Here the candidates are 10 crystals of four elements, and the target is a formation energy of -2.549 eV/atom within 0.070 eV/atom. We compute it with PBE in CP2K for one crystal at a time.

As a guide we use the mean atomic mass, known for all candidates and listed below.

| candidate | mean atomic mass (u) |
|---|---|
| ScTaN2O (Cmmm) | 53.98 |
| HfTaSiC (R3m) | 99.88 |
| HfNbWN3 (Imm2) | 82.88 |
| Ga4SbAsP2 (R3m) | 67.19 |
| Hf2CoCuSn2 (P3m1) | 119.48 |
| Mg2TaAlO6 (P4/mmm) | 35.25 |
| Li2NbAgS4 (P-42m) | 42.86 |
| AlGa4InSb6 (P3m1) | 95.94 |
| CuAgGeS3 (Cm) | 56.70 |
| ScInCu2O4 (C2/m) | 43.86 |

Previous results for crystals of four elements indicate that the formation energy is mostly higher when the mean atomic mass is higher. That helps us choose among the candidates.

We start with ScInCu2O4 and obtain -1.707 eV/atom.

That is too high, so the next candidate has a lower mean atomic mass: Mg2TaAlO6, with 35.25 u. It gives -2.556 eV/atom.

With -2.556 eV/atom, Mg2TaAlO6 is close enough to -2.549 eV/atom. The search took two runs.